The study searches 10 crystals of four elements for one with a minimum direct gap of 1.081 eV, within 0.100 eV. We compute the minimum direct gap for one candidate after another, using HSE06@PBE in GPAW. A relaxation with PBE precedes these calculations and fixes the structures. The table lists the mean atomic mass of each candidate, which is already known.

| candidate | mean atomic mass (u) |
|---|---|
| SrHf2PbO6 (Pmm2) | 74.8 |
| Al2SbAs2P (Cm) | 59.4 |
| AlInAsP (Pmm2) | 61.9 |
| GePb5Se2S4 (C2/m) | 116.2 |
| SiGeSnO6 (P2) | 35.0 |
| ZrHfGe2O8 (C2/m) | 45.2 |
| Na3CaYSe4 (P-43m) | 57.1 |
| CdPb2SeS2 (P3m1) | 111.7 |
| NaLiBrCl (R3m) | 36.3 |
| ZrTa2HgO8 (Cm) | 65.1 |

The search draws on earlier results for crystals of four elements, in which the minimum direct gap is mostly smaller where the mean atomic mass is higher.

We begin with Al2SbAs2P, which gives 1.504 eV. Since the value lies above the target, we choose a higher mean atomic mass and calculate ZrTa2HgO8 (65.1 u), which gives 3.277 eV. Contrary to the rule of thumb, ZrTa2HgO8 takes the value further from the target. The mean atomic mass alone does not decide the outcome, and we continue. Since the value lies above the target, we choose a higher mean atomic mass and calculate CdPb2SeS2 (111.7 u), which gives 1.141 eV. It is the crystal the search is after, so no further candidate is checked.